## Finding a target minimum direct gap for ZnCdCl4 (single layer) by varying the biaxial strain in its plane

At which biaxial strain in its plane does the minimum direct gap of ZnCdCl4 (single layer) reach 3.878 eV, within 0.007 eV? We answer this with calculations using PBE in VASP 6.6.1. Runs are available at 0, +1, +2 and +3 % and at no other settings.

To begin, we try +2 %. The result is 3.935 eV. Since the value is too high and one run gives no direction, we probe at 0 %. This gives 4.024 eV.

The straight line through our last two points crosses the target near +3.3 %. Running at +3 %, the closest setting, gives 3.876 eV. This result is close enough to the target, so the search stops after three runs.

To close this part, the following table gathers all the runs in the order they were carried out.

```
strain (%),minimum direct gap (eV)
2,3.935
0,4.024
3,3.876
```